# Finding the share of S replaced by O at which Lu2S3 (R-3c) reaches a target volume per atom

The task is set for Lu2S3 (R-3c). At which share of S replaced by O does its volume per atom come to 13.492 Å³, within 0.500 Å³? Calculations with MACE-MPA-0+D3(BJ) in MACE are used to answer this. The runs are limited to 0, 16.7, 66.7, 83.3 and 100 %.

The search is started at 16.7 %. The result is 21.038 Å³. This result is too high. To find the direction, a second run is needed. At 83.3 %, it gives 14.744 Å³.

A straight line through the last two runs reaches the target at about 97 %. The nearest available setting is 100 %. It gives 13.339 Å³. The target of 13.492 Å³ is therefore reached within the tolerance. The search stops here.

The table below lists each run from the text above. The order is that in which the runs were made.

```
share replaced (%)  volume per atom (Å³)
16.7                              21.038
83.3                              14.744
100                               13.339
```